### AgNO2 (Imm2): finding the strain along [100] under uniaxial stress that gives a chosen effective hole mass

We seek the strain along [100] under uniaxial stress at which the effective hole mass of AgNO2 (Imm2) comes to 1.67 mₑ, within 0.01 mₑ. Each run is a calculation with r2SCAN+D4 in VASP. Only the settings -1.2, 0, +1.2 and +2.4 % can be computed.

We begin at 0 %. The result is 1.62 mₑ. The result lies below the target. A single run cannot reveal the trend, so the next run is at +1.2 %. The value there is 1.65 mₑ. A linear estimate from the last two runs puts the target near +2.0 %. We run at +2.4 %, the closest available setting, and obtain 1.68 mₑ. This value is close enough to the target of 1.67 mₑ. No further run is needed.